### Which of the crystals of space group I-42m that contain sulfur came closest to the wanted minimum optical phonon frequency

Which of 8 crystals of space group I-42m that contain sulfur had a minimum optical phonon frequency of 80.7 cm⁻¹, within 2.0 cm⁻¹? To find out, we calculated the minimum optical phonon frequency of one candidate at a time, using PBEsol in Quantum ESPRESSO. We already had the mean atomic mass of all candidates, as shown in the table below.

<table>
<tr><th>candidate</th><th>mean atomic mass (u)</th></tr>
<tr><td>KAg2PS4</td><td>51.8</td></tr>
<tr><td>ZnAg2SnS4</td><td>66.0</td></tr>
<tr><td>Zn2GaCuS4</td><td>49.0</td></tr>
<tr><td>MgCu2SiS4</td><td>38.5</td></tr>
<tr><td>Cu2HgSiS4</td><td>60.5</td></tr>
<tr><td>Li2ZnSnS4</td><td>40.8</td></tr>
<tr><td>CsAg2PS4</td><td>63.5</td></tr>
<tr><td>HfCu2HgS4</td><td>79.3</td></tr>
</table>

Our choice was guided by earlier results for crystals of space group I-42m that contain sulfur. In those, a higher mean atomic mass had mostly come with a lower minimum optical phonon frequency.

As the first candidate we took CsAg2PS4. The result was 28.2 cm⁻¹. Too low. We moved to a crystal with a lower mean atomic mass and chose MgCu2SiS4, at 38.5 u. Its result was 82.0 cm⁻¹. We found our crystal: MgCu2SiS4, with 82.0 cm⁻¹. In total we made two runs.